Runs with LDA in VASP were carried out on MgGeN2 (Pna2_1) to find the share of Ge replaced by Si that gives a lattice parameter b of 6.560 Å, within 0.007 Å. The choice of setting is confined to 0, 25, 50, 75 and 100 %, as runs cannot be performed anywhere else.

A first run was made at 25 %, giving 6.531 Å.

As the value is too low and the direction could not yet be judged, a second run was carried out at 0 %. A value of 6.565 Å was obtained.

The tolerance is met, so the search is ended here.

Interpolation between the runs places the exact value of 6.560 Å at about 3.7 %.